Calculations with PBE+D3(BJ), performed in VASP 6.6.1, are used to determine the biaxial strain in the (100) plane at which the effective hole mass of W4SeS7 (Cm) equals 0.852 mₑ to within 0.010 mₑ. Calculations are available only at the following settings: -3.6, -2.4, -1.2 and 0 %.

Starting at −1.2 %, one obtains 0.714 mₑ.

The result lies below the target. To establish which way to proceed, the calculation is repeated at −2.4 %, with the result 0.780 mₑ.

A linear estimate from the two latest runs gives approximately −3.7 %. The nearest available setting is −3.6 %, where the result is 0.859 mₑ.

The result lies within the tolerance, so the search is concluded.